We sought the strain along [110] under uniaxial stress at which the volume per atom of Rh (fcc) reaches 13.786 Å³, within 0.010 Å³, using MEAM calculations in LAMMPS 22 Jul 2025. Runs are available at -1, 0, +1 and +2 % and at no other settings.

The first run, at 0 %, gives 13.718 Å³. Given that stretching a crystal usually gives it more volume, and that the value found so far is too low, the search continues at +1 %. The result there is 13.787 Å³.

This meets the target within the tolerance, and the search is therefore complete. Exactly 13.786 Å³ would be expected near +0.99 %, as estimated by interpolation between the runs.